Calculations with PBEsol in GPAW serve to establish the biaxial strain in the (001) plane at which ScGa2Mo (Pmm2) attains a mean nearest-neighbour distance of 2.7801 Å, within 0.0020 Å. The available runs are restricted to the settings -1, 0, +1 and +2 %.

At 0 %, the first run yields 2.7679 Å. It is known that stretching a crystal usually moves its atoms apart. With the present value too low, the appropriate next setting is +2 %, and it gives 2.7919 Å. Drawing a straight line through the two most recent results gives about +1.0 % for the target. The run at +1 %, the nearest available setting, gives 2.7794 Å. With this result the target of 2.7801 Å is met within the tolerance, and the search ends.